Here the target is a volume per atom of 12.70 Å³ for Co2NiPtSi4 (Pm), within 0.02 Å³, and the quantity we vary is the pressure. Calculations are done with PBE in CP2K 2026.2. Keep in mind that calculations are available only at 0, 1.5, 3, 4.5 and 6 GPa, so the answer has to be one of these settings.

The first run, at 0 GPa, gives 12.79 Å³.

So far the result is too high. Recall that pressure lowers the volume per atom. Following that, we try 3 GPa next and obtain 12.59 Å³.

Fitting a straight line to the last two results suggests 1.4 GPa. Rounding to the nearest available setting, we run 1.5 GPa and get 12.69 Å³.

That is close enough to the target of 12.70 Å³, and the search ends after three runs.